Adjusting the biaxial strain in the (0001) plane to set the in-plane stress of YGaN2 (P3m1)

This search aims to find the biaxial strain in the (0001) plane at which YGaN2 (P3m1) attains an in-plane stress of -1.78 GPa, to within 0.40 GPa, using PBEsol calculations in the unnamed code. Because the runs could be performed only at -2.4, -1.2, +1.2 and +2.4 %, the search for the wanted value is restricted to these settings.

A first calculation at +1.2 % gives 1.73 GPa. The value so far was too high. Because more stretching needs more tensile stress, the next run used -2.4 %, which gave -4.20 GPa. Drawing a straight line through the last two results places the target near -0.9 %. The run at -1.2 %, the nearest possible setting, gives -1.97 GPa. This lies within the tolerance, so the search ends here.